Which of 14 crystals that contain phosphorus has an elastic constant C11 of 64.22 GPa, within 6.00 GPa? Candidates are calculated one at a time with SevenNet-0 in SevenNet.

Values of the formation energy from earlier calculations are available for the candidates and are summarised below.

| candidate | structure | formation energy (eV/atom) |
|---|---|---|
| Al5SbP2N2 | R3m | -0.4935 |
| AlB3P2N2 | P3m1 | -0.4872 |
| ZrNiP2 | P4/nmm | -0.9584 |
| Zr10Al3P3 | P-62m | -0.7454 |
| Li2TaPO6 | R-3 | -2.3269 |
| GaAlP2 | R3m | -0.5411 |
| CaYPS | P4/mmm | -1.8137 |
| EuFe2AsP | I4mm | -0.8035 |
| Al4GaP5 | I-4 | -0.6092 |
| Ca3Ag3As2P | P-62m | -0.7650 |
| GaIn3Sb2P2 | R3m | -0.1536 |
| AlBPN | P3m1 | -0.6773 |
| Ba3P | P6_3/mcm | -0.6315 |
| Al4SbAs2P | R3m | -0.4216 |

Earlier results for crystals that contain phosphorus show that those with a higher formation energy mostly have a lower elastic constant C11. This was used to guide the choice.

1. The first calculation is for Al4GaP5 and gives 116.87 GPa.
2. Because the result is too high, GaIn3Sb2P2 is calculated next, as its formation energy of -0.1536 eV/atom is higher. It gives 63.64 GPa.

This is the crystal being searched for, and the search ends after two runs.